**Finding the share of Zn replaced by Mg that gives Zn3CdSeS3 (R3m) a chosen band gap**

At what share of Zn replaced by Mg does the band gap of Zn3CdSeS3 (R3m) reach 2.002 eV, to within 0.050 eV? We answer this with calculations using r2SCAN+rVV10 in VASP. We can carry out runs at 0, 33.3, 66.7 and 100 % and at no other settings.

At 33.3 %, the starting point, the result is 2.283 eV. This is too high, and a single run does not tell us which way to go. A second run at 100 % gives 2.920 eV. A linear estimate from the last two runs puts the target near 4 %. The nearest setting we can use is 0 %, and it gives 1.996 eV. That is close enough to the target of 2.002 eV, so we stop.

Here are all the runs from this section, arranged in the order in which they were performed.

\begin{tabular}{lr}
\hline
share replaced (\%) & band gap (eV) \\
\hline
33.3 & 2.283 \\
100 & 2.920 \\
0 & 1.996 \\
\hline
\end{tabular}